### Tuning the volume per atom of SiGe (zinc blende) by adjusting the biaxial strain in the (001) plane

For SiGe (zinc blende), the aim is a volume per atom of 20.954 Å³ within 0.030 Å³. The biaxial strain in the (001) plane is varied, and each setting is calculated with r2SCAN in VASP 6.6.1. The available settings for this search are -2.4, -1.6, -0.8 and 0 %, so the answer has to be taken from these alone.

The initial setting is 0 %, and it gives 21.406 Å³.

Because stretching a crystal usually gives it more volume, a result that is too high tells us which side of the range to try next. We therefore choose −0.8 % and obtain 21.185 Å³.

Drawing a straight line through the two most recent points gives roughly −1.64 % for the target. The closest setting we can use is −1.6 %, and it yields 20.963 Å³.

The result is close enough to the target of 20.954 Å³, and the search stops after three runs.